# Dependence of the density of Zn5Te4Se (Imm2) on biaxial strain in the (001) plane

The biaxial strain in the (001) plane at which the density of Zn5Te4Se (Imm2) reaches 5.654 g/cm³, within 0.005 g/cm³, is determined from PBEsol calculations performed with GPAW. No settings other than 0, +0.75, +1.5 and +2.25 % were available for the calculations.

The first run, at 0 %, gives 5.723 g/cm³. Because stretching a crystal usually lowers its density and the current value was too high, +0.75 % was chosen for the next run, giving 5.687 g/cm³. From a straight line through the two most recent results, the target is expected at about +1.44 %. At +1.5 %, the nearest available setting, 5.653 g/cm³ is obtained. The result falls within the tolerance, and the search was terminated at this point.